Among 11 crystals of three elements, which one has a minimum direct gap of 2.226 eV? The tolerance is 0.100 eV. Candidates are calculated one after another with TM in VASP 6.6.1. The atomic positions and cell shapes were taken from a prior HSE06 relaxation. The following table gives the mean atomic mass of all candidates. These values were available before the search.

\begin{tabular}{lr}
\hline
candidate & mean atomic mass (u) \\
\hline
NbGaO4 (P2/c) & 37.77 \\
AlCuTe2 (I-42d) & 86.43 \\
BiFeO3 (R3c) & 62.56 \\
ZnBeTe2 (I-42d) & 82.40 \\
Ca2PN3 (Cmce) & 25.53 \\
SrTa2O6 (P-31m) & 60.61 \\
MgZrO3 (Imma) & 32.71 \\
GaAlP2 (P3m1) & 39.66 \\
GaAlAs2 (P3m1) & 61.64 \\
Sc6TeO12 (R-3) & 31.02 \\
PbZrO3 (Imma) & 69.28 \\
\hline
\end{tabular}

Earlier results for crystals of three elements show that those with a higher mean atomic mass mostly have a smaller minimum direct gap. This trend guides the choice of candidates. Candidate one is MgZrO3. Its calculated minimum direct gap is 3.263 eV. This is too high. A crystal with a higher mean atomic mass is next: SrTa2O6, with 60.61 u. It gives 4.545 eV. The result for SrTa2O6 runs against the rule. Clearly mean atomic mass is not the only factor. Since the result is above target, ZnBeTe2 is chosen for its higher mean atomic mass of 82.40 u. It gives 2.097 eV. This is too low. A crystal with a lower mean atomic mass is next: PbZrO3, with 69.28 u. It gives 2.244 eV. This crystal fulfils the target of 2.226 eV. The search is complete.